The band gap of LaInO3 (Pnma) should come to 2.779 eV, give or take 0.010 eV. We vary the biaxial strain in the (001) plane and compute the band gap with PBE in VASP. We can only run the calculations at -1, 0, +1 and +2 %.

Starting at +1 % yields 2.645 eV. The value is too low, but the direction is not yet known. A second run at +2 % gives 2.566 eV. A straight line through the last two runs reaches the target near -0.7 %. The closest available setting is -1 %, which gives 2.786 eV. That is close enough to 2.779 eV. The search stops after three runs.

The runs appear below in the order in which they were done.

```
strain (%),band gap (eV)
1,2.645
2,2.566
-1,2.786
```